Finding a target band gap among crystals that contain cadmium

To find a crystal with a band gap of 0.64 eV, within 0.10 eV, candidates from a set of 12 crystals that contain cadmium are calculated one by one. The calculations use r2SCAN in VASP 6.6.1. Structural relaxation was done beforehand with PBEsol, and the values here were calculated on those structures. The search uses the mean atomic mass of each candidate, already known and given in this table.

| candidate | mean atomic mass (u) |
|---|---|
| MgCd3Se2S2 (Amm2) | 72.9 |
| Cd4PbTe4Se (R3m) | 124.6 |
| MgZnCd2Hg2O6 (Cm) | 67.6 |
| Sc2AlGaCd2O8 (Pm) | 38.5 |
| CdHg2SnS4 (P4/mmm) | 95.1 |
| Cd4TeSe3 (P3m1) | 101.8 |
| Cd3HgS4 (Cm) | 83.3 |
| TaVCdO6 (Cm) | 48.9 |
| SrCd2Sb2 (P-3m1) | 111.2 |
| Cd5SeS4 (Imm2) | 76.9 |
| ZrCdO3 (R3c) | 50.3 |
| MgAlGa3CdSe8 (R3m) | 71.8 |

Among crystals that contain cadmium, earlier results suggest that the band gap mostly falls as the mean atomic mass rises. The search uses this to choose the next candidate.

The search begins with SrCd2Sb2, which gives 0.37 eV. To bring the result up, the search picks a crystal with a lower mean atomic mass: Cd4TeSe3 (101.8 u). It gives 0.63 eV. With this result the search is complete. It took two runs in total.